We sought, among 13 crystals that contain palladium, one with a Debye temperature of 290 K, within 10 K. The Debye temperature was calculated for one candidate at a time, using PET-MAD-S 1.6 in UPET 0.3.1.

The mean atomic mass of each candidate is already known and listed below.

```
candidate     structure  mean atomic mass (u)
In3Au2Pd            R3m                 140.8
PdSi              P2_13                  67.3
ZnPdP4               Pc                  49.3
Ti3Pd2           I4/mmm                  71.3
AuPdSn8            C222                 125.3
PdP2               Pa-3                  56.1
Al3Pd4Pb             R3                  89.2
Au3Pd        Cu3Au type                 174.3
AgPd3        Cu3Au type                 106.8
LaPd3        Cu3Au type                 114.5
Zr4PdPt3Ge4       P-43m                 112.3
InAuPdPt           Pmm2                 153.3
LiAg3Pd2H4         Amm2                  54.7
```

The choice of the next candidate was based on earlier results for crystals that contain palladium, in which a higher mean atomic mass mostly accompanies a lower Debye temperature.

1. Starting with In3Au2Pd, we obtain a Debye temperature of 85 K.
2. Being too low, the value calls for a lower mean atomic mass. For PdP2, with 56.1 u, the result is 463 K.
3. From the last two results, a straight line meets the target at a mean atomic mass of roughly 94.9 u. Among those left, Al3Pd4Pb is nearest with 89.2 u, and its result is 297 K.

Since its value matches the target of 290 K within the tolerance, this crystal is the one that was looked for.